We look for a crystal among 12 crystals that contain lanthanum whose formation energy is -1.8924 eV/atom, to within 0.0800 eV/atom. Each candidate is calculated in turn with RPA@r2SCAN, using VASP. Before these calculations, all structures were relaxed with r2SCAN. To guide the choice, the table below gives the known mean atomic mass of every candidate.

| candidate | structure | mean atomic mass (u) |
|---|---|---|
| LaAl2BiO6 | P-3m1 | 49.78 |
| La2MgTiO6 | R-3 | 44.60 |
| La2HSe2F | P-6m2 | 75.96 |
| LaO2 | I4/mmm | 56.97 |
| La2AlGaO6 | R-3 | 47.05 |
| LaAlO3 | cubic perovskite | 42.78 |
| LaAgO2 | R-3m | 69.69 |
| LaN | P6_3/mmc | 76.46 |
| LaAgO3 | cubic perovskite | 58.96 |
| La2AlInO6 | R-3 | 51.56 |
| La2TaN3O | Immm | 73.83 |
| La2ScAlO6 | R-3 | 44.58 |

For crystals that contain lanthanum, previous results indicate that the formation energy is mostly higher where the mean atomic mass is higher. This trend is used to choose candidates.

A first calculation, for LaN, yields -1.2934 eV/atom. The result lies above the target. We therefore move to a lower mean atomic mass and calculate LaAgO2 (69.69 u), which yields -2.2943 eV/atom. A straight line through the last two results places the target at a mean atomic mass of about 72.41 u. The closest remaining candidate is La2TaN3O (73.83 u), which gives -1.8642 eV/atom. This crystal is the one sought, and the search ends with three runs in total.